The question addressed was at which biaxial strain in the (010) plane the band gap of MgZn2O3 (Cm) attains 1.34 eV, within 0.01 eV. It was answered by PBE calculations performed with VASP. For this search, computations are limited to the settings -1, 0, +1 and +2 %.

The first run, at 0 %, gave 1.41 eV.

With the value above the target and only one run available, a second point was required. At +2 %, 1.28 eV was obtained.

A straight line through the last two runs reaches the target at about +1.1 %. The nearest available setting, +1 %, was used next and gave 1.34 eV.

This lies within the tolerance, and the search is ended.